Which of 13 films that contain tin has a work function of 4.7 eV, within 0.1 eV? To answer this, the candidates are calculated one at a time with PBEsol in CP2K.

The table below lists the mean nearest-neighbour distance of each candidate. These values come from earlier calculations.

\begin{tabular}{lrrr}
\hline
candidate & crystal structure & film & mean nearest-neighbour distance (Å) \\
\hline
GeSnBr(0001) & – & 7 Å, H-capped, Br at the surface & 2.50 \\
GeSnCl(0001) & – & 7 Å, H-capped, Cl at the surface & 2.40 \\
SiSn(11-20) & NiAs type & 7.6 Å & 2.78 \\
In2Ag2Sn(0001) & – & 12 Å, Sn at the surface & 2.85 \\
Au3Sn8Sb4(001) & – & 10 Å, Sb at the surface & 2.80 \\
Sn3Pb2Sb5(100) & – & 15 Å, Pb at the surface & 3.06 \\
In4Au3Sn8(001) & – & 10 Å, In at the surface & 2.76 \\
AuSn(10-10) & – & 8 Å, Sn at the surface & 2.80 \\
NiCuAgSn(100) & Pmn2\_1 & 4.3 Å & 2.52 \\
CuAu2Sn(10-10) & – & 8 Å, Cu at the surface & 2.60 \\
Ge2Sn3Sb5(100) & – & 15 Å, Ge at the surface & 2.97 \\
SnSb(001) & rock salt & 6.1 Å & 2.96 \\
Ba5Sn6Pb9(0001) & – & 14 Å, Sn at the surface & 3.37 \\
\hline
\end{tabular}

The choice is guided by earlier results. For films that contain tin, those with a larger mean nearest-neighbour distance mostly show a smaller work function. The search starts with Ba5Sn6Pb9(0001). It gives 3.3 eV. The value is too low. So the search moves to a smaller mean nearest-neighbour distance. The next candidate is SnSb(001) (2.96 Å), which gives 4.7 eV. That matches the target. No further crystal needs to be checked.